Among 13 crystals of space group Imma, the goal is a formation energy of −1.7278 eV/atom, within 0.0800 eV/atom. Candidates are calculated individually with SevenNet-0 using SevenNet 0.13.0.

The table below lists the volume per atom of each candidate, as known from earlier calculations.

| candidate | volume per atom (Å³) |
|---|---|
| YAlS3 | 20.30 |
| Zr2CO | 12.70 |
| Pb4SeS3 | 27.86 |
| CoCu2S4 | 16.05 |
| YAlO3 | 10.44 |
| AlCuSnO4 | 11.35 |
| SrNiPt | 18.79 |
| HfMnCo | 14.01 |
| YAlSe3 | 24.02 |
| GaInCdO4 | 13.20 |
| ZnAlGaO4 | 10.28 |
| InCuSnO4 | 13.32 |
| ZrVMn | 15.47 |

For crystals of space group Imma, earlier results show that those with a larger volume per atom mostly have a higher formation energy. That helps decide which candidate to try next.

The first candidate, InCuSnO4, gives −1.2078 eV/atom. This is too high. Going to a smaller volume per atom leads to ZnAlGaO4, at 10.28 Å³, which gives −2.2272 eV/atom. Fitting a straight line to the last two results suggests a volume per atom of about 11.77 Å³. Among the remaining candidates, AlCuSnO4 (11.35 Å³) is nearest, and it gives −1.6643 eV/atom. So this is the one, and the search ends after three runs.